Finding the biaxial strain in the (0001) plane at which Ir (hcp) reaches a target in-plane stress

For Ir (hcp), we look for the biaxial strain in the (0001) plane that gives an in-plane stress of −9.69 GPa within 2.00 GPa. Each run is a calculation with MEAM in LAMMPS 22 Jul 2025. Each run must use one of the following settings: -2, -1, +1 and +2 %.

We begin at −2 % and obtain −19.38 GPa. Because the current value is too low and more stretching needs more tensile stress, the setting is moved accordingly. The run at +1 % gives 7.87 GPa. From the last two runs, a linear estimate gives about −0.9 %. The next run is made at −1 %, the setting closest to it, with the result −9.02 GPa. Since this is within the tolerance, the search is complete.

The following table records each of the preceding runs, arranged in the order in which they were made.

```
strain (%)  in-plane stress (GPa)
−2                         −19.38
1                            7.87
−1                          −9.02
```